At which pressure does the minimum direct gap of RbN3 (P4/mmm) reach 3.614 eV, within 0.005 eV? This section answers the question with PBEsol calculations in Quantum ESPRESSO 7.5. Calculations are available only at 0, 4, 8 and 12 GPa.

A first calculation at 0 GPa yields 3.713 eV.

A value that is too high at the extreme setting of the range leaves only one direction open. The search continued with 4 GPa and obtained 3.698 eV.

The last step went in the right direction but not far enough, so the next run is made further on, at 8 GPa. It gives 3.660 eV.

A straight line through the last two runs reaches the target at about 12.8 GPa. The nearest available setting is 12 GPa, which gives 3.611 eV.

The result is close enough to 3.614 eV to lie within the tolerance, so the search stops here.